At which biaxial strain in the (001) plane does the strain normal to the plane of SrMgF4 (Cmc2_1) reach 1.80 %, within 0.20 %? This is answered by calculations with CHGNet 0.3.0 in the chgnet package. Calculations are available only at the following settings: -2, -1, +1 and +2 %.

The search starts at +1 %. The result there is -0.89 %. So far the value is too low. It is known that a crystal that is stretched in a plane usually gets thinner across it. The search therefore moves to -1 %, with the result 1.08 %. The last two results, joined by a straight line, meet the target at about -1.7 %. At -2 %, the available setting closest to this, the result is 2.19 %. Thus no setting qualifies. The target of 1.80 % is bracketed by -2 % and -1 %, adjacent in the list of settings, and both fall outside the tolerance. Closest: -2 %, with 2.19 %. Linear interpolation between the two results: about -1.6 %.